Runs with PBE in VASP determine at which share of Zr replaced by Sn the band gap of Zr3HfO8 (P-42m) comes to 2.160 eV, within 0.200 eV. Calculations can be run at 0, 33.3, 66.7 and 100 % only.

A first run at 66.7 % yields 2.787 eV. This is too high, and one run does not show which way to go. A second run at 0 % gives 4.130 eV. A straight line through the last two runs reaches the target at about 98 %. The nearest available setting, 100 %, gives 1.566 eV. Between the neighbouring settings 66.7 % and 100 % the result passes 2.160 eV without either coming within the tolerance. The nearest result is 1.566 eV, for 100 %. A straight line between the two gives the target at about 84 %.